A wanted heat capacity at 300 K among crystals of the CsCl type

Target: a heat capacity at 300 K of 23.9 J/(K·mol of atoms), tolerance 0.1 J/(K·mol of atoms), among 12 crystals of the CsCl type. The calculations use PET-OMAD-S in UPET and treat one candidate at a time. The mean nearest-neighbour distance of each candidate is known from earlier calculations and appears below.

```
candidate,mean nearest-neighbour distance (Å)
BeRh,2.383
MgSc,3.085
BeCu,2.308
VMo,2.630
ScAl,2.896
YMg,3.254
NbMo,2.766
LiAg,2.691
CaHg,3.220
ZrRu,2.797
SrLi,3.618
TaMo,2.767
```

For crystals of the CsCl type, earlier results link a larger mean nearest-neighbour distance to a higher heat capacity at 300 K in most cases. The search uses this to pick candidates. The first calculation treats ScAl and yields 23.0 J/(K·mol of atoms). The value is too low. Next comes CaHg, with a larger mean nearest-neighbour distance of 3.220 Å, and it gives 25.3 J/(K·mol of atoms). From a straight line through the last two points, the target falls at a mean nearest-neighbour distance of about 3.023 Å. We take MgSc (3.085 Å), the nearest one left, and get 23.8 J/(K·mol of atoms). That is within the tolerance, so this crystal is the one sought. The search stops here.